Setting the lattice parameter c of CdCu2SnSe4 (I-42m) by pressure

The target is a lattice parameter c of 11.3382 Å for CdCu2SnSe4 (I-42m), within 0.0100 Å. To find the pressure that gives it, runs with r2SCAN in VASP 6.6.1 were made. At present, runs can be set up at 0, 1, 2 and 4 GPa only.

Starting at 0 GPa, the calculation yields 11.4708 Å. It is known that pressure usually shortens the lattice parameters. As the current value is too high, the next setting is 1 GPa, and it gives 11.4089 Å. A straight line through the last two runs reaches the target at about 2.1 GPa. The nearest available setting is 2 GPa, which gives 11.3439 Å. That is close enough to 11.3382 Å, so the search stops after three runs.